We search 12 indium-doped crystals for one with a maximum gap near the Fermi level of 1.892 eV to within 0.100 eV, computing each candidate in turn with PBEsol in the unnamed plane-wave code. For each candidate, the distance to the site's neighbours is known from earlier calculations and is listed below.

```
candidate  crystal structure                      defect  mean distance to neighbours (Å)
ZnSiO3                   R-3  In-doped, cell of 40 atoms                             2.11
Sc2Ge2O7                C2/m  In-doped, cell of 33 atoms                             2.02
KMgScN2                P-4m2  In-doped, cell of 40 atoms                             2.19
ZnAlGaSe4                I-4  In-doped, cell of 35 atoms                             2.59
ZrSiO4                I4_1/a  In-doped, cell of 60 atoms                             2.01
Mg3ZnO4                Pm-3m  In-doped, cell of 32 atoms                             2.21
CaSO4                   Cmcm  In-doped, cell of 48 atoms                             2.50
SiGeSn2O8                 P2  In-doped, cell of 48 atoms                             2.09
Ta2O5                   C2/c  In-doped, cell of 28 atoms                             2.14
BaAu2SnS4             C222_1  In-doped, cell of 32 atoms                             2.49
YAl3B4O12                R32  In-doped, cell of 40 atoms                             1.96
Si3CO8                    C2  In-doped, cell of 48 atoms                             2.05
```

For indium-doped crystals, a smaller maximum gap near the Fermi level has mostly been found together with a larger distance to the site's neighbours, and the selection relies on this.

For In-doped KMgScN2, the first candidate, the maximum gap near the Fermi level comes out as 1.306 eV.

To raise the result, the search moves to a smaller distance to the site's neighbours with In-doped SiGeSn2O8 (2.09 Å), which gives 1.894 eV.

This is the crystal sought, and the search ends after two runs.